**Locating a crystal with a specified band gap among crystals of four elements**

Which of the 10 crystals of four elements has a band gap of 2.287 eV, to within 0.090 eV? The band gap is calculated for one candidate at a time with LDA in VASP. Before these calculations, all structures had been relaxed with r2SCAN. The mean atomic mass of each candidate is already known and is listed below.

```
candidate    structure  mean atomic mass (u)
Sr2HfRuO6         I4/m                    55
Mg2SiGeSe6          R3                    62
Sr2ZrTiO6       P4/mmm                    41
K4MgAsP            R3m                    41
Al2Ga3InSb6         Cm                    92
Sc2TiSnO7           Cm                    33
NbWCN             P3m1                    76
Ta2NbCN2          Amm2                    82
Cd12TeSeS10         P1                    78
NiPd2MoGe2       P-4m2                    85
```

In earlier results for crystals of four elements, crystals whose mean atomic mass is higher mostly have a band gap that is smaller. This trend steers the search. The calculation for NiPd2MoGe2, the first candidate, yields a band gap of 0.000 eV. Since the value is too low, Sr2HfRuO6 is tried next because of its lower mean atomic mass of 55 u. Its result is 0.000 eV. Too low. The next choice is Sc2TiSnO7, whose mean atomic mass of 33 u is lower, and it yields 4.061 eV. The result lies above the target. We therefore move to a higher mean atomic mass and try Sr2ZrTiO6 (41 u), which gives 2.260 eV. With this result inside the tolerance, the crystal sought has been found.